**Volume per atom of TaWSe3S (P3m1) as a function of biaxial strain in the (11-20) plane**

We determine, with rVV10 calculations in the unnamed code, the biaxial strain in the (11-20) plane that brings the volume per atom of TaWSe3S (P3m1) to 21.28 Å³ within 0.06 Å³. Calculations are available only at -3.6, -2.4, -1.2 and 0 %.

We start at -3.6 %, which gives 20.14 Å³. It is known that stretching a crystal usually gives it more volume. With the value so far too low, the search moves to -1.2 %, which yields 20.87 Å³. A straight line through the last two runs reaches the target at about +0.1 %. The nearest available setting is 0 %, which gives 21.28 Å³. The target value 21.28 Å³ is reached within the tolerance, which ends the search.